## A target longitudinal speed of sound among crystals that contain strontium

The question here is which of 10 crystals that contain strontium has a longitudinal speed of sound of 5.23 km/s, within 0.10 km/s. The longitudinal speed of sound is calculated with WC in SIESTA 5.4.2, one candidate at a time. For each candidate, the volume per atom from earlier calculations is as follows.

\begin{tabular}{lrr}
\hline
candidate & structure & volume per atom (Å³) \\
\hline
SrS2 & I4/mcm & 23.319 \\
BaSrO2 & P-6m2 & 18.186 \\
Sr2ZrPbO6 & P4/mmm & 14.768 \\
SrLi4N2 & I4\_1/amd & 14.071 \\
Sr2AsBr & R-3m & 32.099 \\
SrSb2O6 & P-31m & 14.838 \\
SrSe2 & I4/mcm & 27.086 \\
Sr3PbO4 & Pm-3m & 17.039 \\
BaSrTiSnO6 & F-43m & 13.105 \\
SrTe2 & I4/mcm & 33.764 \\
\hline
\end{tabular}

For crystals that contain strontium, earlier results suggest that a larger volume per atom usually comes with a lower longitudinal speed of sound, and the search follows this. We start with SrTe2. Its longitudinal speed of sound is 3.40 km/s. Since the value falls short of the target, SrS2 was taken next because of its smaller volume per atom of 23.319 Å³. The result is 5.20 km/s. This crystal meets the target of 5.23 km/s, and the search stops after two runs.